## Results of the formation energy search over crystals of four elements

Among 16 crystals of four elements, I looked for one with a formation energy of -2.2954 eV/atom, within 0.0900 eV/atom, calculating one at a time with PBEsol in GPAW.

For guidance I had the mean atomic mass of all candidates already, as in this table.

```json
[
  {"candidate": "Sc2GaInSe6", "structure": "P-6m2", "mean atomic mass (u)": 75},
  {"candidate": "AlTlAsP", "structure": "Pmn2_1", "mean atomic mass (u)": 84},
  {"candidate": "HfGeSO2", "structure": "P4/mmm", "mean atomic mass (u)": 63},
  {"candidate": "Al2CuAgS4", "structure": "I-4", "mean atomic mass (u)": 44},
  {"candidate": "NiPd2MoGe2", "structure": "P-4m2", "mean atomic mass (u)": 85},
  {"candidate": "AlIn2Cu3O6", "structure": "C2/m", "mean atomic mass (u)": 45},
  {"candidate": "HfMoN2F2", "structure": "P-4m2", "mean atomic mass (u)": 57},
  {"candidate": "CsRbAg2F6", "structure": "I422", "mean atomic mass (u)": 55},
  {"candidate": "ZnCdAsCl", "structure": "P-6m2", "mean atomic mass (u)": 72},
  {"candidate": "Al2SiSnO6", "structure": "R3", "mean atomic mass (u)": 30},
  {"candidate": "SrTiRu6Si4", "structure": "P6/mmm", "mean atomic mass (u)": 71},
  {"candidate": "Y3SiGeF", "structure": "P-4m2", "mean atomic mass (u)": 64},
  {"candidate": "Sc2TaNbO8", "structure": "Immm", "mean atomic mass (u)": 41},
  {"candidate": "KTiSn2O6", "structure": "Amm2", "mean atomic mass (u)": 42},
  {"candidate": "Mg3Zn5SeS7", "structure": "P3m1", "mean atomic mass (u)": 44},
  {"candidate": "LiNiSeS", "structure": "P3m1", "mean atomic mass (u)": 44}
]
```

Among crystals of four elements, a higher mean atomic mass has mostly gone with a higher formation energy in earlier results. That steered which candidate I picked next. I started with Al2CuAgS4, which gave -0.7904 eV/atom. That is too high, so the next candidate needed a lower mean atomic mass: Al2SiSnO6, with 30 u. It gave -2.3544 eV/atom. Since this is within the tolerance, this crystal is the answer, found after two runs.